Worked example: which share of Hg replaced by Zn yields the wanted formation energy for Hg3SeS2 (Cm)

Exercise: find the share of Hg replaced by Zn for which the formation energy of Hg3SeS2 (Cm) equals -0.187 eV/atom to within 0.030 eV/atom. We use PBEsol, as implemented in VASP 6.6.1. The allowed settings are 0, 33.3, 50, 83.3 and 100 %, and no others.

A first calculation at 50 % yields -0.450 eV/atom. The result is below the target. To learn which way the value moves, we run at 33.3 %. This gives -0.362 eV/atom. A linear estimate from the last two runs gives about 0 %. The nearest setting we can use is 0 %. There the value is -0.179 eV/atom. That completes the search. The answer is 0 %, with a value of -0.179 eV/atom, after three runs.

All runs from this exercise are collected in the following table. The order is the order of calculation.

| share replaced (%) | formation energy (eV/atom) |
|---|---|
| 50 | -0.450 |
| 33.3 | -0.362 |
| 0 | -0.179 |